At which strain along [100] under uniaxial stress does the uniaxial stress of Ba2HfTiO6 (P4/mmm) reach 1.4 GPa, within 0.3 GPa? We answer this with PET-MAD-S 1.6 calculations in UPET. The choice is limited to -1, -0.5, +0.5 and +1 %. A run at a setting in between is not possible.

The first setting is −1 %. It gives −2.9 GPa. From physics we know that more stretching needs more tensile stress. The current value is too low, so we move to +0.5 %. The result is 1.4 GPa. It is within the tolerance. So two runs were enough to reach the target.